Search over 10 crystals of space group Cm for a band gap of 0.97 eV, within 0.07 eV. Method: PBE. Program: VASP 6.6.1. One candidate per run. Formation energy for each candidate, from earlier calculations:

```
candidate      formation energy (eV/atom)
MgZn5Al3GaO12                     -2.0558
MnZnCd2O4                         -1.1670
Zn2Cd2HgSe3S2                     -0.5694
Mg2ZnCdTe4                        -0.6544
Mg10Al3In                         -0.0114
KNaPt4Se3S3                       -0.6251
Ge3Sn                              0.0593
AlGa3Sb4                          -0.1590
MgCd5Te3Se2S                      -0.6013
ZrSnPb2O6                         -1.9515
```

For crystals of space group Cm, earlier results indicate that the band gap is mostly smaller where the formation energy is higher. The search uses this to decide which candidate to try.

First candidate: ZrSnPb2O6, with 2.28 eV.

The result is above the target. Mg2ZnCdTe4 has a higher formation energy (-0.6544 eV/atom) and is tried next. It gives 1.33 eV.

A linear estimate from the last two results gives a formation energy of about -0.1629 eV/atom. The nearest candidate left is AlGa3Sb4 (-0.1590 eV/atom). Result: 0.00 eV.

The last two results, joined by a straight line, point to a formation energy of about -0.5203 eV/atom. Zn2Cd2HgSe3S2, at -0.5694 eV/atom, is the closest left. It gives 0.42 eV.

This is too low. The next candidate is KNaPt4Se3S3, whose formation energy is lower, at -0.6251 eV/atom. It gives 0.99 eV.

This crystal meets the target. Done.